Candidates for a given mean nearest-neighbour distance from crystals of 5 elements

We look for a crystal among 11 crystals of 5 elements whose mean nearest-neighbour distance is 2.83 Å, to within 0.05 Å. Each candidate is calculated in turn, using PBE in VASP. The following table gives the mean atomic mass of all candidates. These values were available before the search.

| candidate | mean atomic mass (u) |
|---|---|
| ScInSiGeO7 (P1) | 34 |
| YAl2Ga4InN8 (Cm) | 41 |
| CsCuH4SO5 (Cm) | 26 |
| Y3ScZrHfO10 (Cm) | 46 |
| HfTiTaNbO8 (P-1) | 52 |
| Cs2CdFeC6N6 (Fm-3m) | 37 |
| KNaTaNbO6 (F-43m) | 43 |
| Ta4NbWC2N4 (Imm2) | 90 |
| CaMgWMoO8 (I-4) | 39 |
| SrZrTiFeO6 (F-43m) | 38 |
| GeSnBiSb3Te8 (Pm) | 128 |

Among crystals of 5 elements, a higher mean atomic mass mostly goes with a larger mean nearest-neighbour distance. The search uses this rule to choose the next candidate. We start with YAl2Ga4InN8. The calculation gives 1.97 Å. The value is below the target. The next candidate needs a higher mean atomic mass. Ta4NbWC2N4 has 90 u and gives 2.09 Å. The result falls short of the target. So we choose GeSnBiSb3Te8, whose mean atomic mass is higher at 128 u. Its result is 3.00 Å. The search does not find the wanted crystal. Its mean atomic mass is expected between 90 u and 128 u, according to the results and the guiding rule. No untried candidate has a mean atomic mass in that interval. The best result so far belongs to GeSnBiSb3Te8, with 3.00 Å. This conclusion rests on three runs in total.